Screening films with (001) faces by ionisation energy

The aim is to find, among 13 films with (001) faces, one with an ionisation energy of 5.514 eV to within 0.100 eV. Each candidate was calculated in turn with PBE in CP2K. The geometries used here come from an earlier relaxation with PBEsol. The table gives the band gap of each candidate, taken from earlier calculations.

```
candidate,crystal structure,film,band gap (eV)
Sc2TaNbO8(001),Immm,6.8 Å,3.131
InSb(001),Pa-3,7.9 Å,0.507
OsSe2(001),Pa-3,5.9 Å,0.229
YNbO4(001),P2/c,7.9 Å,3.544
LiScTe4(001),P2_1/c,7.0 Å,0.592
Si(001),diamond,"12.2 Å, H-capped",1.219
SnO2(001),Pa-3,10.2 Å,0.594
MgHf2O5(001),Cmcm,5.2 Å,3.368
Hf2SeO3(001),–,"10 Å, Se at the surface",2.309
Na2S(001),Pnma,16.6 Å,1.950
SiO2(001),rutile,6.7 Å,2.344
PdPtSe2S2(001),P2_1/c,5.6 Å,0.715
AlGaCu2O4(001),Pnnm,7.3 Å,0.864
```

Going by earlier results for films with (001) faces, candidates with a larger band gap should mostly have a higher ionisation energy, so the choice is made on that basis.

1. The first candidate is PdPtSe2S2(001), with an ionisation energy of 5.169 eV.
2. That is too low, so next is a crystal with a larger band gap: Si(001), at 1.219 eV. It gives 4.966 eV.
3. The result for Si(001) moved away from the target, against the rule of thumb, so the band gap is not all that counts. The search continues. Since the value falls short, we chose Na2S(001), with a larger band gap of 1.950 eV, and obtained 3.965 eV.
4. Na2S(001) does not follow the rule of thumb: its result lies further from the target, so the band gap alone is not enough. We continued. Since the value falls short, we chose MgHf2O5(001), with a larger band gap of 3.368 eV, and obtained 5.499 eV.

This meets the target of 5.514 eV, so it is the crystal in question.